We are looking for a crystal among 9 crystals of space group C2/m that contain sulfur whose mean nearest-neighbour distance is 2.32 Å to within 0.02 Å. The mean nearest-neighbour distance is calculated for one candidate after another, using r2SCAN+rVV10 in VASP.

For each candidate we already know the mean atomic mass, as the following table shows.

```
candidate    mean atomic mass (u)
PtSn3S8                     67.31
Ge5Se3S2                    66.42
NiPS4                       36.32
ZrSnS4                      56.36
NiPS3                       37.17
TaPtSe2S2                   99.68
V2NiS4                      41.26
Cd3Bi2S2Cl8                 73.53
CoSbS3                      55.37
```

For crystals of space group C2/m that contain sulfur, earlier results show that the mean atomic mass and the mean nearest-neighbour distance mostly rise together, so that a higher mean atomic mass goes with a larger mean nearest-neighbour distance. We used this trend to pick the next candidate. We start with NiPS4. Its mean nearest-neighbour distance is 2.08 Å. That is too low. The next candidate should have a higher mean atomic mass, so we choose ZrSnS4, with 56.36 u, and obtain 2.56 Å. A linear estimate from the last two results points to a mean atomic mass of roughly 46.34 u. Among the crystals not yet calculated, V2NiS4 is nearest at 41.26 u, and we obtain 2.31 Å. This crystal is therefore the one we set out to find, with 2.32 Å as the target, and no further candidates needed checking.